For LaAl2Ni (Cmmm), the biaxial strain in the (001) plane giving a volume per atom of 19.81 Å³ within 0.04 Å³ is located with PBEsol calculations in SIESTA. Only -0.75, 0, +0.75 and +1.5 % are supported as settings for new runs.

A first run is made at +1.5 %, giving 20.22 Å³. It is known that stretching a crystal usually gives it more volume. With the current value too high, +0.75 % was therefore chosen next, and 20.06 Å³ was obtained.

Linear estimation from the last two runs gives about -0.42 %. The run is made at -0.75 %, the closest available, with the result 19.69 Å³. A linear estimate from the last two runs puts the target near -0.26 %. At 0 %, the closest setting available, 19.88 Å³ is obtained. No setting meets the target. The target of 19.81 Å³ lies between the results for the neighbouring settings -0.75 % and 0 %, but neither result is within the tolerance. The closest is 0 %, with 19.88 Å³. A straight-line interpolation between the two reaches the target at about -0.28 %.